# Dependence of the minimum optical phonon frequency of Si (diamond) on strain along [111] under uniaxial stress

The task is to locate the strain along [111] under uniaxial stress for which the minimum optical phonon frequency of Si (diamond) equals 610 cm⁻¹, with a tolerance of 1 cm⁻¹. All runs use modified Tersoff in LAMMPS. Calculations are available only at -2, -1, +1 and +2 %, so the question can be answered only for these settings.

Starting at +2 %, the calculation returns 599 cm⁻¹.

Because the opening run at the extreme end of the range already produced a value below the target, the search could move in one direction only. At -1 % the result was 622 cm⁻¹.

A straight line through the last two runs reaches the target at about +0.6 %. The nearest available setting is +1 %, which gives 610 cm⁻¹.

Since the target of 610 cm⁻¹ is met within the tolerance, the search stops here.